### A target mean nearest-neighbour distance among crystals that contain tin

We search 14 crystals that contain tin for a mean nearest-neighbour distance of 1.700 Å, within 0.040 Å, calculating one candidate at a time with PET-OMAD-S in UPET 0.3.1.

For each candidate, the mean atomic mass is known in advance, as the following table shows.

| candidate | structure | mean atomic mass (u) |
|---|---|---|
| Ge3Sn | P2_1/m | 84.1 |
| SnCN2 | Ima2 | 39.7 |
| NaSnSb | P6_3mc | 87.8 |
| SiSn2Pb5 | R3m | 162.7 |
| La4AlAgSn2 | C2/m | 116.0 |
| Ni3PdSn4 | Pm | 94.7 |
| Cd2SnO4 | Pbam | 58.2 |
| Cu2SnS3 | Imm2 | 57.0 |
| Si2GeSn2 | Imm2 | 73.2 |
| LuCuSn | P6_3mc | 119.1 |
| Ge4SnPb | P3m1 | 102.7 |
| In2AuSn2 | I4mm | 132.8 |
| Si3Ge4Sn | P-43m | 61.7 |
| Si2Sn | P-3m1 | 58.3 |

Among crystals that contain tin, a higher mean atomic mass has mostly gone together with a larger mean nearest-neighbour distance in earlier results. This trend, which we apply only within crystals that contain tin, guides our choice.

Beginning with Ge3Sn, we find a mean nearest-neighbour distance of 2.521 Å.

Since the result is above the target, we turn to a crystal with a lower mean atomic mass, namely Cu2SnS3 (57.0 u). It gives 2.296 Å.

The result is too high, so we pick SnCN2, which has a lower mean atomic mass of 39.7 u. Its calculation gives 1.682 Å.

The search is thus finished after three runs, since this crystal is the one we set out to find.